### Which biaxial strain in the (11-20) plane gives TiB2 (P6/mmm) the density we want?

Using r2SCAN in VASP 6.6.1, we search for the biaxial strain in the (11-20) plane at which the density of TiB2 (P6/mmm) equals 4.579 g/cm³ within 0.010 g/cm³. In this exercise, calculations are limited to -3, -2, -1 and 0 %.

The calculation at 0 % comes out at 4.504 g/cm³. We move to -2 %, since the value so far is too low and stretching a crystal usually lowers its density. This run gives 4.665 g/cm³.

From a straight line through the last two points, the target should lie near -0.9 %. The closest setting we can use is -1 %, and there the result is 4.584 g/cm³. This lies within the tolerance of the target, so no further runs are needed.

The table below lists all the runs described above, in the order in which they were made.

```
strain (%),density (g/cm³)
0,4.504
-2,4.665
-1,4.584
```